This section searches 13 crystals that contain platinum for one with a net spin moment per atom of 0.37 μB to within 0.05 μB, calculating the net spin moment per atom of each candidate in turn with PBE in VASP 6.6.1. Lattice parameters and atomic positions come from an earlier relaxation with PBEsol. For each candidate, the density of states near the Fermi level from earlier calculations is as follows.

| candidate | structure | DOS within 0.2 eV of the Fermi level (states/eV per atom) |
|---|---|---|
| NiPt3 | C2/c | 1.574 |
| Mn2NiPt | Cmmm | 0.590 |
| Ni5Pd2Pt | P4/mmm | 1.555 |
| MnGaPt | P6_3/mmc | 0.578 |
| FeNiPdPt | Pmmm | 0.876 |
| Fe2CoPt2Ru3 | Pmm2 | 1.166 |
| MnPt3 | Cu3Au type | 0.783 |
| CoPt | P4/mmm | 1.081 |
| Fe2CoNi3Pt2 | Pmm2 | 0.633 |
| Fe2CoPt2Ir3 | Pmm2 | 1.034 |
| VPdPtSi | Pmc2_1 | 0.815 |
| Mn2FePd4Pt | Pmm2 | 0.806 |
| Co2Cu4Pt | R3m | 0.764 |

Among crystals that contain platinum, a higher density of states near the Fermi level mostly goes with a smaller net spin moment per atom, according to earlier results. The choice of the next candidate follows this trend. Run 1: Fe2CoPt2Ir3, net spin moment per atom 0.95 μB. Since the result exceeds the target, the search turns to Ni5Pd2Pt, whose density of states near the Fermi level is higher, at 1.555 states/eV per atom. Its result is 0.54 μB. Above target, so the next choice is NiPt3, with a higher density of states near the Fermi level of 1.574 states/eV per atom. It yields 0.38 μB. This meets the target within the tolerance, and the search among the crystals ends here.